You vary the biaxial strain in the (10-10) plane for SeCO (R3m) until its density comes to 2.196 g/cm³ within 0.007 g/cm³. The calculations run in SevenNet with SevenNet-l3i5+D3(BJ). Only the settings 0, +1.5, +3 and +4.5 % are available for runs.

The search begins at 0 %, which gives 2.231 g/cm³.

So far the result is too high. We know that stretching a crystal usually lowers its density. This tells us which side to search, and the next run uses +1.5 %, which gives 2.198 g/cm³.

That meets the target within the tolerance. The search ends here, after two runs.